Elastic constant C44 as the selection criterion among crystals of space group P3m1 that contain nitrogen

The target was an elastic constant C44 of 113 GPa, within 3 GPa, among 16 crystals of space group P3m1 that contain nitrogen. Calculations used SevenNet-l3i5 in SevenNet, one candidate at a time. The formation energy of each candidate was known from earlier calculations and is listed below.

| candidate | formation energy (eV/atom) |
|---|---|
| HfTi4CrN6 | −1.52 |
| Zr4TaV3C4N4 | −0.64 |
| AlGa3In2N6 | −0.40 |
| ScIn3N4 | −0.37 |
| Y2AlGaN4 | −1.03 |
| HfTiCrN3 | −1.27 |
| Zr4Ta3VC4N4 | −0.71 |
| ZrHfVN3 | −1.47 |
| ZrHfAlN3 | −1.47 |
| ZrNbCN | −1.05 |
| TiTaN2 | −1.14 |
| HfTiVN3 | −1.48 |
| NbMoN2 | −0.70 |
| Al2WMoN4 | −0.61 |
| InB3N4 | −0.30 |
| HfVCN | −0.96 |

Earlier data on crystals of space group P3m1 that contain nitrogen linked a higher formation energy with a lower elastic constant C44 in most cases. This relation, limited to crystals of space group P3m1 that contain nitrogen, directed the search.

First, Zr4Ta3VC4N4 was calculated. Its elastic constant C44 came out as 60 GPa. Below target, so the search moved to a lower formation energy: ZrHfVN3 (−1.47 eV/atom) gave 113 GPa. This was the crystal sought, and the search for 113 GPa ended after two runs.